This entry searches for the strain along [0001] under uniaxial stress at which the mean nearest-neighbour distance of BP (wurtzite) is 1.9466 Å, allowing 0.0006 Å. SOGGA11 calculations in VASP supply the values. For reference, the settings that can be run are -3.6, -2.4, -1.2 and 0 %. Values in between cannot be computed directly.

The run at 0 % comes out at 1.9479 Å. The value so far is too high. Since stretching a crystal usually moves its atoms apart, the next run moves to -1.2 %, which gives 1.9448 Å. Result: no suitable setting. -1.2 % and 0 % are adjacent, and the target of 1.9466 Å falls between their values, though neither is within the tolerance. Of the two, 0 % is closer, giving 1.9479 Å. Linear interpolation suggests the target would be met at about -0.5 %.